Target: a lattice parameter a of 4.86 Å within 0.05 Å. Candidates: 9 crystals of the Cu3Au type. Calculations: CHGNet 0.3.0, the chgnet package, one at a time. The mean atomic mass of each candidate is already known:

```
candidate,mean atomic mass (u)
Ni3Pt,93
NbRu3,99
La3Tl,155
TaIr3,189
MnNi3,58
Fe3Ge,60
CaTl3,163
Tb3Al,126
Ag3Au,130
```

Among crystals of the Cu3Au type, a higher mean atomic mass has mostly gone with a larger lattice parameter a in earlier results. The choice of candidate follows this trend.

First candidate: NbRu3, with a lattice parameter a of 3.92 Å. Below the target, so the choice moves to a higher mean atomic mass. CaTl3 (163 u) gives 4.88 Å. The target is 4.86 Å, and this crystal meets it. Total: two runs.